This section shows how to search a set of 9 crystals that contain praseodymium for a density of states near the Fermi level of 1.92 states/eV per atom, within 0.10 states/eV per atom. The density of states near the Fermi level of each candidate is calculated in turn with PBE in the unnamed code. For every candidate the mean atomic mass is already known, as listed in the following table.

```
candidate          mean atomic mass (u)
Pr3CdC (Pm-3m)                   109.43
Pr3GaC (Pm-3m)                   100.89
Pr2ZrCoO6 (Fm-3m)                 52.80
Pr2O3 (P-3m1)                     65.96
Pr3AlC (Pm-3m)                    92.34
Pr3ZnC (Pm-3m)                   100.02
Pr3InC (Pm-3m)                   109.91
PrNi2Sb2 (I4/mmm)                100.36
LaPrV2O6 (P4/mmm)                 47.77
```

It helps to know a trend seen in earlier results for crystals that contain praseodymium: a higher mean atomic mass usually comes with a higher density of states near the Fermi level. We rely on this trend when picking candidates.

To begin with, we calculate Pr2ZrCoO6 and find a density of states near the Fermi level of 1.68 states/eV per atom. This is too low, so we next choose a crystal with a higher mean atomic mass: Pr2O3, whose mean atomic mass is 65.96 u. It gives 1.85 states/eV per atom. This crystal therefore meets the target of 1.92 states/eV per atom, and the search is complete. It took two runs.